**Choosing the biaxial strain in the (001) plane for a desired minimum direct gap in WO3 (ReO3 type)**

This section determines the biaxial strain in the (001) plane for which WO3 (ReO3 type) attains a minimum direct gap of 3.207 eV, to within 0.008 eV, using HSE06@PBE calculations in GPAW 26.7.0. Structural relaxation had been carried out with r2SCAN before the properties were calculated. Runs can be carried out only at 0, +0.8, +1.6 and +2.4 %, so the answer has to be found among these settings.

The initial run is made at +2.4 % and gives 3.043 eV. With the first run at an extreme setting and its value too low, all remaining choices lay on one side. Of these, +1.6 % was taken next. Its result was 3.109 eV.

The change was in the right direction, though too small, and the setting is therefore taken further, to +0.8 %. The result is 3.160 eV. Drawing a straight line through the last two runs places the target near +0.06 %. The closest setting that can be used is 0 %, and there the result is 3.205 eV. This is within the tolerance, and the search ends here after four runs.